At which pressure does Al4SbPS3 (P-6m2) reach a lattice parameter c of 3.5850 Å, within 0.0100 Å? Runs with PBE in the unnamed code answer this. We can compute at 0, 2, 4 and 8 GPa, and at no setting in between.

Starting at 0 GPa: 3.7316 Å. Current result: too high. Because pressure usually shortens the lattice parameters, 4 GPa is the setting to try next. The run gives 3.6325 Å.

Right direction, not far enough. Next run at 8 GPa: 3.5580 Å. No setting meets the target. 4 GPa and 8 GPa are neighbours, and 3.5850 Å lies between their results, but neither result is within tolerance. The closest is 8 GPa at 3.5580 Å. A straight line between the two results reaches 3.5850 Å at about 6.6 GPa.